We wish to determine the biaxial strain in the (001) plane that brings the strain normal to the plane of TaNbAs2 (Imm2) to 1.08 %, to within 0.10 %. The calculations are made in UPET 0.3.1 with PET-OMat-S. In the present case, a calculation can be run at -1, -0.5, +0.5 and +1 % only.

To begin with, we try -0.5 %, and the result is 0.50 %.

Our result is too low, and we use what is known to decide the next step. As a crystal that is stretched in a plane usually gets thinner across it, the appropriate setting is -1 %. With it we obtain 1.03 %. This is within the tolerance of the target, so the search ends here after two runs.